Search among crystals of space group P2_1 for a given maximum zone-centre phonon frequency without LO shift

Among 11 crystals of space group P2_1, one with a maximum zone-centre phonon frequency without LO shift of 803.9 cm⁻¹, within 20.0 cm⁻¹, is to be found. Candidates are calculated one at a time with MACE-MPA-0 in MACE 0.3.16.

The candidates and their volume per atom, taken from earlier calculations:

```
candidate  volume per atom (Å³)
ZrNbNO3                    11.8
CoRuSi2                    12.1
NbGaSi2                    15.1
Al2GaAsN2                  14.1
CoPtSiGe                   14.0
CoIrGe2                    13.9
CoReSi2                    12.4
LuNbO4                     12.0
IrRuSi2                    13.1
YAlInN3                    14.6
NbAlO4                     10.2
```

Among crystals of space group P2_1, a larger volume per atom has mostly gone with a lower maximum zone-centre phonon frequency without LO shift in earlier results. The choice is guided by this.

1. First candidate: YAlInN3. Result: 639.7 cm⁻¹.
2. The value lies below the target. A smaller volume per atom is therefore sought, and IrRuSi2, at 13.1 Å³, gives 370.4 cm⁻¹.
3. Against the rule of thumb, IrRuSi2 moved the result away from the target. Clearly the volume per atom is not the only factor, and the search goes on. Since the last value falls short of the target, a candidate with a smaller volume per atom is chosen. NbAlO4 (10.2 Å³) gives 798.3 cm⁻¹.

This crystal matches the target, so the search is stopped. Total: three runs.